## Tuning the change in volume per atom of Lu2TlAg (Heusler) by pressure

The question is at which pressure the change in volume per atom of Lu2TlAg (Heusler) reaches -1.852 %, within 0.200 %. I answer it with PBEsol calculations in GPAW. Only the following settings can be run: 1.5, 3, 4.5 and 6 GPa.

At 4.5 GPa the result is -4.978 %.
This is below the target, but one run alone does not show the trend. The second run, at 3 GPa, gives -3.450 %.
From the last two runs, a linear estimate points to about 1.4 GPa, so I chose 1.5 GPa as the nearest available setting. It gives -1.819 %.
The result is within tolerance of the target, so no further runs are needed. Total: three runs.